At which biaxial strain in the (001) plane does CdAg2 (I4/mmm) have a density of 10.201 g/cm³, to within 0.009 g/cm³? We address this with vdW-DF-cx calculations in SIESTA 5.4.2. Only the settings -1.5, -0.75, 0, +0.75 and +1.5 % were available for the runs.

The starting point is 0 %. It gives 10.149 g/cm³.

The result so far is too low. It is known that stretching a crystal usually lowers its density. The next run therefore uses −1.5 %. It gives 10.230 g/cm³.

A straight line through the last two runs reaches the target at about −0.96 %. The nearest available setting is −0.75 %. It gives 10.204 g/cm³.

This value meets the target of 10.201 g/cm³ within the tolerance. The search is complete.